Selecting from films with (11-20) faces by ionisation energy

Sought is the one among 8 films with (11-20) faces whose ionisation energy equals 5.42 eV within 0.05 eV. Each candidate is calculated in turn with revPBE+D3(BJ) using VASP. Before these calculations, all structures had been relaxed with PBE. From earlier calculations, the band gap of every candidate is already known, as listed below.

```
candidate          crystal structure    film  band gap (eV)
Cd2SeS(11-20)                   P3m1   6.4 Å           1.94
AlGaCu2O4(11-20)               P-3m1   7.4 Å           0.91
MgCdSeS(11-20)                   R3m   8.4 Å           2.27
GaAlAs2(11-20)                   R3m  12.2 Å           1.04
In2SbP(11-20)                    R3m   8.9 Å           0.91
AlInAs2(11-20)                   R3m   6.3 Å           0.51
GaIn2SbAs2(11-20)               P3m1   6.6 Å           0.44
MgZnSeS(11-20)                  P3m1   8.1 Å           2.70
```

Among films with (11-20) faces, a larger band gap has mostly gone with a higher ionisation energy in earlier results, and the search uses this as a guide.

First comes AlGaCu2O4(11-20), whose ionisation energy comes out as 4.58 eV.

Since the result is too low, the next candidate has a larger band gap. Cd2SeS(11-20), with 1.94 eV, gives 5.85 eV.

With the value above the target, GaAlAs2(11-20) is tried next for its smaller band gap of 1.04 eV. The result is 5.05 eV.

No untried candidate has a band gap between 1.04 eV and 1.94 eV, which is where the results and the search rule place the wanted crystal. The search therefore stops here. Of the crystals computed, GaAlAs2(11-20) came closest, with 5.05 eV.